# Targeting a prescribed density of Al2SnO5 (P-1) via the biaxial strain in the (001) plane

Objective: the biaxial strain in the (001) plane at which Al2SnO5 (P-1) has a density of 4.82 g/cm³, to within 0.01 g/cm³. Method: PBE as implemented in GPAW. Calculations are available only at the following settings: -1.6, -0.8, 0, +0.8 and +1.6 %.

The first setting, +1.6 %, yields 4.68 g/cm³.
It is known that stretching a crystal usually lowers its density. As the value so far is too low, the search moves to 0 %, which gives 4.77 g/cm³.
From a straight line through the last two runs, the target lies at about −0.89 %. The run at −0.8 %, the closest available setting, gives 4.81 g/cm³.
This agrees with the target within the tolerance. The search ends after three runs.